At which share of Cs replaced by Rb the formation energy of CsPbBr3 (Pnma) reaches -1.5820 eV/atom, within 0.0020 eV/atom, is determined below by a series of r2SCAN calculations in the unnamed plane-wave code. The available runs are restricted to the settings 0, 25, 50, 75 and 100 %.

Starting at 75 %, the calculation returns -1.5910 eV/atom.

The result lies below the target. To establish the direction, a second calculation is carried out at 50 %, which yields -1.5990 eV/atom.

The direction of the last step was wrong. A run at 100 %, on the other side, gives -1.5831 eV/atom.

The result agrees with the target of -1.5820 eV/atom within the tolerance, so no further run is needed.